**Tuning the density of LiAlO2 (R-3m) by biaxial strain in the (0001) plane**

Calculations with MACE-MPA-0, done in MACE, are used to find the biaxial strain in the (0001) plane at which the density of LiAlO2 (R-3m) comes to 3.24 g/cm³, within a tolerance of 0.01 g/cm³. For reference, the available settings are -0.75, 0, +0.75 and +1.5 %, and no others.

The search starts at 0 %, with a result of 3.29 g/cm³. The value so far is too high. Since stretching a crystal usually lowers its density, the next run moves to +1.5 %, which gives 3.21 g/cm³. A linear estimate from the last two runs puts the target near +0.94 %. The closest setting that can be used is +0.75 %, and it gives 3.25 g/cm³. The result meets the target within the tolerance, which ends the search after three runs.